The aim is to find, among 9 sheets that contain indium, one whose minimum direct gap comes to 2.1 eV, within 0.1 eV. I ran rev-vdW-DF2 in VASP 6.6.1 for one candidate at a time. From earlier calculations I already have the mean nearest-neighbour distance of every candidate. They are listed here:

| candidate | form | mean nearest-neighbour distance (Å) |
|---|---|---|
| In2SbCl | single layer | 2.898 |
| InSnBiTe4 | single layer | 3.056 |
| In2Te5 | 2 layers | 2.841 |
| InS | single layer | 2.541 |
| GaInS2 | single layer | 2.449 |
| In2SeS | 2 layers | 2.577 |
| InGeSbSe4 | single layer | 2.739 |
| Ga3In3Se4S2 | single layer | 2.495 |
| Ga2InSe3 | single layer | 2.523 |

In my earlier results for sheets that contain indium, those with a larger mean nearest-neighbour distance mostly have a smaller minimum direct gap. I used this to guide the choice, but only within sheets that contain indium.

1. The search began with InGeSbSe4, which gave a minimum direct gap of 0.6 eV.
2. The result was below the target, so the next run was GaInS2, with its smaller mean nearest-neighbour distance of 2.449 Å. It gave 2.0 eV.

With this result within the tolerance, the search is over after two runs, and this is the crystal I was after.